## Screening of crystals of space group P2/m with respect to effective hole mass

Among 10 crystals of space group P2/m, the one with an effective hole mass of 0.741 mₑ, within 0.020 mₑ, was sought. The effective hole mass was calculated for one candidate at a time at the GLLB-SC level with GPAW. The atomic positions and cell parameters had been optimized with PBE+D3(BJ) before these calculations were performed.

Values of the minimum direct gap are available from earlier calculations for all candidates and are collected in the following table.

| candidate | minimum direct gap (eV) |
|---|---|
| ZrHfSe2S2 | 1.294 |
| ZrHfS4 | 1.827 |
| HfPtS4 | 1.426 |
| PtSnSe2S2 | 0.905 |
| W2SeS3 | 1.716 |
| Hf3SnS8 | 1.905 |
| WMoTeSe3 | 1.358 |
| SnPbI4 | 3.096 |
| Ga4TeSe2S | 1.455 |
| ZrHf3S8 | 1.871 |

For crystals of space group P2/m, earlier results indicate that the effective hole mass is mostly larger when the minimum direct gap is larger. This relation was applied in selecting the candidates. A value of 0.533 mₑ was obtained for the first candidate, ZrHfSe2S2. As the value was too low, ZrHfS4 was taken next because of its larger minimum direct gap of 1.827 eV. A value of 0.715 mₑ was obtained. A straight line through the last two results put the target at a minimum direct gap of about 1.903 eV. Of the candidates left, Hf3SnS8 came nearest, at 1.905 eV, and gave 0.715 mₑ. The value being below the target, the next candidate was SnPbI4, which has a larger minimum direct gap (3.096 eV). It gave 0.738 mₑ. With this value, the crystal sought was found, and no further candidates were examined.